### Search of crystals that contain antimony for a target density

Which of 10 crystals that contain antimony has a density of 4.2 g/cm³ within 0.1 g/cm³? Candidates are calculated one at a time with PBE in VASP. Each candidate's mean atomic mass is available in advance, as listed:

```
candidate    structure  mean atomic mass (u)
Si4BiSb3O14       R-3m                  41.4
SiSb2O7         P6_3/m                  38.4
AlIn3Sb2P2        Pmm2                  84.6
Tl6BiSbO6           Cm                 118.1
Ga5In3Sb8         P3m1                 104.2
Rb2Mg2BiSb        P4mm                  91.7
CdSnSbN           P3m1                  91.7
AgAu2Sb          P-6m2                 155.9
AlB2Sb3           P3m1                  69.0
Ga7Sb4P3          Imm2                  76.3
```

Guide for crystals that contain antimony: a higher mean atomic mass mostly means a higher density, according to earlier results.

1. The search starts with Si4BiSb3O14, which gives 6.3 g/cm³.
2. To bring the value down, a crystal with a lower mean atomic mass is taken: SiSb2O7, at 38.4 u. Its result is 4.2 g/cm³.

This crystal is the one sought. The search is complete.